### Which of the crystals of space group I-4m2 has the shear modulus we want?

Here we have 9 crystals of space group I-4m2, and we look for one with a shear modulus of 23 GPa, within 2 GPa. The shear modulus is calculated for one candidate at a time with PET-OMAD-S in UPET.

Before we start, it helps to look at the mean nearest-neighbour distance of each candidate. These values come from earlier calculations:

| candidate | mean nearest-neighbour distance (Å) |
|---|---|
| TiNiRuSi2 | 2.398 |
| Zn4CdS5 | 2.343 |
| Cd4HgS5 | 2.525 |
| AlGa2N3 | 1.921 |
| GaIn2As3 | 2.555 |
| Lu2VPO8 | 1.733 |
| Ga3As2N | 2.240 |
| Ga3BiAs2 | 2.518 |
| AlIn2Sb3 | 2.747 |

To choose well, we use what earlier results show for crystals of space group I-4m2, namely that a larger mean nearest-neighbour distance mostly comes with a lower shear modulus. The first candidate is AlGa2N3, which gives 104 GPa. The value is above the target. We move to a larger mean nearest-neighbour distance and pick AlIn2Sb3, with 2.747 Å, which gives 23 GPa. This is the one we were after, with the target of 23 GPa met, and the search ends after two runs.